### Dependence of the density of Ga4As3P (R3m) on the biaxial strain in the (0001) plane

The aim is to find the biaxial strain in the (0001) plane at which the density of Ga4As3P (R3m) reaches 4.79 g/cm³, within 0.01 g/cm³. Calculations with PBE in the unnamed plane-wave code are used to answer this. Calculations are available only at the settings -0.5, 0, +0.5 and +1 %.

The search begins at 0 %, where the result is 4.83 g/cm³. It is established that stretching a crystal usually lowers its density. Since the value so far is too high, the search moved to +1 %, where the calculation gave 4.76 g/cm³. The last two results, joined by a straight line, point to about +0.57 %. Since the nearest available setting is +0.5 %, the next run is made there. It gives 4.79 g/cm³. This is close enough to the target of 4.79 g/cm³, and the search stops.